**Which pressure gives B2SbAs (P-4m2) the wanted lattice parameter c**

The question was at which pressure the lattice parameter c of B2SbAs (P-4m2) reached 4.908 Å, within 0.007 Å. We answered it with PBEsol calculations in SIESTA. Runs were possible only at 0, 4, 8 and 12 GPa.

The first run was at 8 GPa. It gave 4.954 Å. We had a value that was too high. The physics was clear: pressure usually shortens the lattice parameters. So 12 GPa came next. Its result was 4.913 Å. The target of 4.908 Å was met at 12 GPa, with 4.913 Å. That took two runs.